### Biaxial strain in the (001) plane as a control on the strain normal to the plane of TaNbAs2 (Imm2)

We ask at which biaxial strain in the (001) plane the strain normal to the plane of TaNbAs2 (Imm2) reaches 0.441 %, within 0.100 %, and answer with PBEsol calculations in VASP 6.6.1. The answer has to come from a fixed set of settings, because runs are possible only at -1, -0.5, +0.5 and +1 %.

At +0.5 %, our first run yields -0.602 %. So far the result is too low. We know that a crystal that is stretched in a plane usually gets thinner across it. This points us to -1 %, and the run there gives 1.065 %. If we draw a straight line through the last two results, it hits the target near -0.44 %. At -0.5 %, the nearest setting, we obtain 0.495 %. This is within the tolerance, so the search stops here.